Shear strain between [1-100] and [0001] needed for a given band gap in Ga3As2P (P3m1)

The aim is to find the shear strain between [1-100] and [0001] at which Ga3As2P (P3m1) has a band gap of 0.73 eV, within 0.01 eV. Method: PBEsol in GPAW 26.7.0. Runs are possible only at the following settings: 0, +1.12, +2.25 and +3.38 %.

The search starts at 0 %, with a result of 0.81 eV. Starting at the extreme setting left a value that is too high. Every remaining setting lies on one side. The next run uses +2.25 % and gives 0.76 eV. A linear estimate from the last two runs puts the target near +3.6 %. The closest setting, +3.38 %, gives 0.72 eV. This is within the tolerance of the target, so the search ends.